For CaH2CClO3 (C2/m), we look for the biaxial strain in the (001) plane that brings the density to 2.393 g/cm³, allowing a tolerance of 0.006 g/cm³. Each run is a PET-MAD-S 1.6 calculation in UPET 0.3.1. Calculations can be run only at the settings -2, -1, 0, +1 and +2 %.

The first run, at 0 %, gives 2.411 g/cm³. The result is too high. Physics helps with the next choice here: stretching a crystal usually lowers its density. Following this, we move to +2 %, which gives 2.348 g/cm³. Fitting a straight line to the last two points, we expect the target at roughly +0.6 %. The closest available choice, +1 %, yields 2.380 g/cm³. The search ends without a matching setting. The settings 0 % and +1 % are neighbours, and the target of 2.393 g/cm³ lies between their results, but neither result falls within the tolerance. The closer of the two is +1 %, with 2.380 g/cm³. A straight line between the two results would reach the target at about +0.6 %.